To find which of 11 crystals that contain magnesium reaches a volume per atom of 12.4 Å³ (within 0.9 Å³), candidates were run one by one with PBE+D3(BJ) in Quantum ESPRESSO 7.5. Each candidate's mean atomic mass is available beforehand, as listed here.

```
candidate,mean atomic mass (u)
MgAl2Se2S2 (R-3m),43
CaMgH4O4 (C2/m),13
Rb2MgF4 (I4/mmm),39
Na2MgF4 (I4/mmm),21
MgCuO2 (P4/mmm),30
MgTe (wurtzite),76
MgZnI2Br2 (Pmm2),84
MgO (P6_3/mmc),20
Mg3Bi2 (P-3m1),98
K2MgF4 (I4/mmm),25
MgPbI2Br2 (Pmm2),108
```

As earlier results for crystals that contain magnesium show, a higher mean atomic mass usually means a larger volume per atom. Candidates are chosen with this in mind.

Starting with Rb2MgF4 gives a volume per atom of 16.5 Å³. Next, K2MgF4, picked for its lower mean atomic mass of 25 u because the last value was too high. It returns 15.0 Å³. With the result too high, the search moves to MgO, whose mean atomic mass is 20 u, a lower value. It yields 11.1 Å³. That is too low, so a crystal with a higher mean atomic mass is next: Na2MgF4, with a mean atomic mass of 21 u. It gives 12.7 Å³. Since this crystal fits, the search stops after four runs.